**A screen of crystals with the wurtzite structure for a chosen minimum direct gap**

Among 10 crystals with the wurtzite structure, we searched for one with a minimum direct gap of 2.327 eV, within 0.090 eV, calculating the minimum direct gap with GLLB-SC in GPAW for one candidate at a time. The crystal structures had been relaxed with r2SCAN before these calculations. The previously known mean atomic mass of the candidates is tabulated below.

| candidate | mean atomic mass (u) |
|---|---|
| ZnSe | 72.18 |
| GaAs | 72.32 |
| AlSb | 74.37 |
| ZnO | 40.69 |
| AlAs | 50.95 |
| SiGe | 50.36 |
| AlP | 28.98 |
| GaN | 41.87 |
| ZnTe | 96.49 |
| SiSn | 73.40 |

Candidates were chosen according to earlier findings for crystals with the wurtzite structure, in which a higher mean atomic mass mostly accompanied a smaller minimum direct gap.

We began with GaN, which gave 3.163 eV. The value lay above the target, and the search moved to a higher mean atomic mass. The candidate AlAs, with a mean atomic mass of 50.95 u, gave 3.122 eV. As the result was too high, GaAs followed, with a higher mean atomic mass of 72.32 u. It gave 0.964 eV. The value lay below the target, and the search moved to a lower mean atomic mass. The candidate ZnSe, with a mean atomic mass of 72.18 u, gave 2.336 eV. The search among crystals ended here, as this candidate matched the target within the tolerance.